Finding the biaxial strain in the (001) plane that gives Cs2GeCl6 (Fm-3m) a target band gap

Runs with PBE in FLEUR are used to find the biaxial strain in the (001) plane at which the band gap of Cs2GeCl6 (Fm-3m) equals 2.091 eV within 0.006 eV. The structures used here had first been relaxed with PBEsol. Calculations are available only at the following settings: -2.25, -1.5, -0.75 and 0 %.

We start at -1.5 % and obtain 2.137 eV. Since the result is too high and one run cannot tell the direction, a second run follows at -0.75 %. It gives 2.180 eV. The last two runs, joined by a straight line, point to about -2.30 %. The run at -2.25 %, the nearest setting, gives 2.092 eV. This lies within the tolerance of the target, so the search ends after three runs.